**Tuning the lattice parameter a of MgCl2 (R-3m) by pressure**

The task is to find the pressure at which MgCl2 (R-3m) has a lattice parameter a of 3.5697 Å, to within 0.0040 Å. The calculations use r2SCAN+rVV10 in VASP. Only the settings 0, 1, 2 and 4 GPa are available for runs.

The first run, at 0 GPa, gives 3.6142 Å. It is known that pressure usually shortens the lattice parameters. The value so far is too high, so the next run uses 2 GPa, with a result of 3.5671 Å.

The result lies within the tolerance, and the target of 3.5697 Å is met after two runs. Interpolated between the runs, 3.5697 Å corresponds to about 1.89 GPa.